Among 11 crystals of space group R3 that contain tin, one with a density of states near the Fermi level of 0.49 states/eV per atom within 0.01 states/eV per atom is the goal. We compute the density of states near the Fermi level candidate by candidate with PBE in GPAW.

The table below collects the volume per atom of every candidate, taken from earlier calculations.

| candidate | volume per atom (Å³) |
|---|---|
| Mn2FeSnO6 | 11.1 |
| MnSnS3 | 21.1 |
| CoNi3Sn4 | 16.3 |
| Ge7Sn | 23.2 |
| Co3NiSn4 | 15.9 |
| Ni3RuSn4 | 16.7 |
| MnSnSe3 | 24.7 |
| Fe4Si3Sn | 12.6 |
| SiGe4Sn3 | 25.1 |
| Mn2CoSnO6 | 10.8 |
| MnSnTe3 | 29.0 |

Among crystals of space group R3 that contain tin, a larger volume per atom mostly goes with a lower density of states near the Fermi level, as earlier results show. The search uses this to pick candidates.

1. We begin with MnSnS3 and obtain 0.28 states/eV per atom.
2. Too low, so we pick a crystal with a smaller volume per atom. The choice is Fe4Si3Sn, at 12.6 Å³, which gives 0.84 states/eV per atom.
3. A straight line through the last two results puts the target at a volume per atom of about 17.9 Å³. Of the candidates left, Ni3RuSn4 comes nearest with 16.7 Å³, and it gives 0.49 states/eV per atom.

This meets the target of 0.49 states/eV per atom, so this crystal is the one sought.